We have been determining, by calculation with PBE in GPAW 26.7.0, which pressure gives Ba2NbInO6 (P4/mmm) a lattice parameter c of 8.47 Å to within 0.02 Å. Our runs are restricted to 0, 3, 6 and 12 GPa, which means any answer must come from among these points.

A first run at 0 GPa yielded 8.52 Å. Since pressure usually shortens the lattice parameters, and the value found so far was too high, the search shifted to 3 GPa, where the result was 8.44 Å. The search ended without a setting that meets the tolerance. The target of 8.47 Å lies between the results for the neighbouring settings 0 GPa and 3 GPa, but neither comes close enough, and the nearer of the two is 3 GPa with 8.44 Å. A straight line between the two results reaches the target at about 1.9 GPa.